The biaxial strain in the (0001) plane needed for a chosen density in Al3CoCu3 (R3m)

The question is at which biaxial strain in the (0001) plane the density of Al3CoCu3 (R3m) reaches 6.31 g/cm³, within 0.02 g/cm³. We answer it with PBEsol calculations in VASP. Only -1.2, 0, +1.2 and +2.4 % are possible settings for a run here.

At 0 % the result is 6.21 g/cm³. So far the result is too low. The physics helps here: stretching a crystal usually lowers its density. Following that, we run -1.2 % and obtain 6.32 g/cm³. This is close enough to 6.31 g/cm³, within the tolerance. The search ends after two runs. Between the runs, a setting of about -1.09 % would hit 6.31 g/cm³ exactly.